**Searching crystals of space group P-3m1 for a target bulk modulus**

Using PET-OMat-S in UPET, we calculate the bulk modulus of 13 crystals of space group P-3m1 one by one until one reaches 249 GPa, within 7 GPa.

Earlier calculations give the formation energy for every candidate, as listed below.

\begin{tabular}{lr}
\hline
candidate & formation energy (eV/atom) \\
\hline
Cr6GeSn & 0.18 \\
Ti2Nb4C3 & -0.55 \\
HfTa5C6 & -0.72 \\
ZrNbN2 & -1.15 \\
Al2GaAs3 & -0.13 \\
Ni3IrSi2 & -0.49 \\
TiV2Fe3 & -0.22 \\
Mn2Fe & 0.03 \\
TiAl2Ni3 & -0.60 \\
HfTi2C2N & -1.21 \\
NaIrS2 & -0.71 \\
LaMg2Ge2 & -0.50 \\
ZrAlN2 & -1.19 \\
\hline
\end{tabular}

For crystals of space group P-3m1, previous results suggest a simple guide: where the formation energy is higher, the bulk modulus is mostly lower. The candidates are picked with this in mind.

First calculated is NaIrS2, and the result is 72 GPa.

That is too low, so the next candidate has a lower formation energy: HfTi2C2N, with −1.21 eV/atom. It gives 246 GPa.

With this result the search is complete, and this is the crystal that was looked for.